## Target electron affinity: a search among films with (11-20) faces

Candidates: 12 films with (11-20) faces. Wanted: an electron affinity of 2.7 eV, tolerance 0.1 eV. The electron affinity is computed candidate by candidate with PBEsol in CP2K. Geometry relaxation was done separately, using PBE.

The following table gives the band gap of each candidate. All values come from earlier calculations.

| candidate | crystal structure | film | band gap (eV) |
|---|---|---|---|
| MgSiO3(11-20) | R3c | 9.8 Å | 3.162 |
| Al3GaPN3(11-20) | P3m1 | 6.6 Å | 1.441 |
| MgZnSe2(11-20) | P3m1 | 6.2 Å | 2.371 |
| LaLuO3(11-20) | P3m1 | 3.8 Å | 2.916 |
| AlN(11-20) | wurtzite | 11.0 Å | 2.899 |
| MgZn4S5(11-20) | – | 8 Å, S at the surface | 2.540 |
| SrIn2As2(11-20) | P6_3/mmc | 8.6 Å | 0.185 |
| AlAgO2(11-20) | R-3m | 4.4 Å | 1.407 |
| ScAlGaN3(11-20) | P3m1 | 7.6 Å | 0.842 |
| Ge3Sn(11-20) | R3m | 8.5 Å, H-capped | 0.609 |
| AlGa4Sb5(11-20) | R3m | 8.8 Å | 0.557 |
| YAlO3(11-20) | R-3c | 8.0 Å | 3.790 |

Earlier results for films with (11-20) faces show a trend. Those with a larger band gap mostly have a smaller electron affinity. This guides the choice of the next candidate.

Candidate 1 is ScAlGaN3(11-20). The calculated electron affinity is 3.4 eV. That is too high. Next comes a crystal with a larger band gap: MgZnSe2(11-20), at 2.371 eV. It gives 3.6 eV. The rule of thumb fails for MgZnSe2(11-20). Other factors besides the band gap matter. The search continues. To bring the result down, a crystal with a larger band gap is needed, and YAlO3(11-20), with a band gap of 3.790 eV, gives 2.7 eV. This is the crystal the search was for. The search ends.